Goal: a volume per atom of 21.36 Å³ (within 0.04 Å³) for Zn6Cd2SeS7 (Cm), to be reached by adjusting the biaxial strain in the (010) plane. All runs used Stillinger-Weber in LAMMPS. Settings available for the runs: -0.75, 0, +0.75 and +1.5 %. Nothing in between could be run.

Started at 0 %. Result: 21.44 Å³. Result too high. Because stretching a crystal usually gives it more volume, the search moved to -0.75 %, which returned 21.25 Å³. No setting met the target of 21.36 Å³. The neighbouring settings -0.75 % and 0 % bracketed it, but neither result was within the tolerance. The closest was 0 %, with 21.44 Å³. A straight line between the two results reached the target at about -0.32 %.